Finding the biaxial strain in the (10-10) plane that gives CoNiSi4 (R-3m) a chosen in-plane stress

The task is to find the biaxial strain in the (10-10) plane at which the in-plane stress of CoNiSi4 (R-3m) reaches −3.288 GPa, within 0.600 GPa. We answer this with PBEsol calculations in VASP 6.6.1. Calculations are available only at the following settings: -2, -1, +1 and +2 %.

At +2 %, the first calculation gives 5.883 GPa.

So far the result is too high, and more stretching needs more tensile stress. The search therefore moves to −1 %, on the side that corrects this, and obtains −3.355 GPa.

Since this is close enough to −3.288 GPa, within the tolerance, no further runs are needed. The search took two runs in total.

Exactly −3.288 GPa would correspond to about −0.98 %, interpolated between the runs.